Goal: find among 11 crystals that contain germanium a crystal whose formation energy is -0.637 eV/atom, within 0.100 eV/atom. Each candidate was calculated separately with SevenNet-0 in SevenNet.

Values of volume per atom for all candidates were available from earlier calculations:

<table>
<tr><th>candidate</th><th>structure</th><th>volume per atom (Å³)</th></tr>
<tr><td>Hf3GeO8</td><td>Cmmm</td><td>10.6</td></tr>
<tr><td>HfGeO3</td><td>cubic perovskite</td><td>13.7</td></tr>
<tr><td>Si7GeC8</td><td>Cm</td><td>10.7</td></tr>
<tr><td>ZrHfGeSnO8</td><td>I-4</td><td>11.3</td></tr>
<tr><td>TiNbSiGe</td><td>Pm</td><td>15.9</td></tr>
<tr><td>LuAuGe</td><td>P6_3mc</td><td>20.4</td></tr>
<tr><td>ScRuGe2</td><td>Heusler</td><td>15.8</td></tr>
<tr><td>Zr2Hf2SiGe3O16</td><td>P-4m2</td><td>11.8</td></tr>
<tr><td>GeSnTe2O2</td><td>Cmmm</td><td>21.4</td></tr>
<tr><td>Si6Ge3C</td><td>Cm</td><td>19.1</td></tr>
<tr><td>GePbO4</td><td>Cmmm</td><td>12.1</td></tr>
</table>

We used a trend from earlier results for crystals that contain germanium: those with a larger volume per atom mostly have a higher formation energy. We started with Hf3GeO8, which gave -2.874 eV/atom. This was too low, so a crystal with a larger volume per atom came next: LuAuGe, whose volume per atom is 20.4 Å³. It gave -0.789 eV/atom. Joining the last two results by a straight line gave a volume per atom of about 21.1 Å³. We took GeSnTe2O2, the nearest remaining candidate at 21.4 Å³, and got -0.607 eV/atom. This was the crystal we were looking for, so the search ended after three runs.